At what strain along [001] under uniaxial stress does the minimum direct gap of GaAlN2 (P4/mmm) come to 3.07 eV, within 0.01 eV? The runs below, done with HSE06@PBE in GPAW 26.7.0, answer this. The relaxation of the structures was done separately, with PBE, before these calculations. I should say that runs are possible at -3, -2, -1 and 0 % and at nothing in between.

I started at 0 %, which gave 3.17 eV.

The first run was at one end of the available settings, and its result came out too high. That leaves only the settings on one side, so the next run used -1 %, which gives 3.11 eV.

A straight line through the last two runs reaches the target at about -1.7 %. The nearest setting available is -2 %, which gave 3.04 eV.

Neither -2 % nor -1 % gives a result within the tolerance, although they are neighbouring settings and 3.07 eV lies between their results. Of the two, -2 % comes closest, at 3.04 eV. Drawing a straight line between the two results puts the target at about -1.6 %.